**Screening films with (001) faces that contain chlorine for a chosen electron affinity**

The question here is which of 9 films with (001) faces that contain chlorine has an electron affinity of 1.36 eV, within 0.10 eV. We calculate the electron affinity one candidate at a time with LDA in SIESTA. Each candidate's band gap is already known from earlier calculations, and the table collects them:

```
candidate        crystal structure                     film  band gap (eV)
Na3Li2Cl5(001)                   –  14 Å, Li at the surface            5.0
NaCl(001)                rock salt                    5.6 Å            5.4
AgCl(001)                        –   8 Å, Ag at the surface            1.1
Na3Ag2Cl5(001)                   –  14 Å, Ag at the surface            1.8
CaCl2(001)                       –  10 Å, Ca at the surface            5.0
Sr2Ca3Cl10(001)                  –  10 Å, Sr at the surface            5.0
Ba2Ca3Cl10(001)                  –  10 Å, Ba at the surface            4.6
Ca3Mg2Cl10(001)                  –  10 Å, Mg at the surface            4.8
Na2AgCl3(001)                    –   8 Å, Na at the surface            2.2
```

Earlier results for films with (001) faces that contain chlorine show that those with a larger band gap mostly have a smaller electron affinity, and we use this to guide the choice.

First up is Ca3Mg2Cl10(001), with an electron affinity of 2.60 eV. Too high. NaCl(001), whose band gap is 5.4 eV, is larger in band gap and gives 1.38 eV. This is the crystal we were looking for, so the search ends here.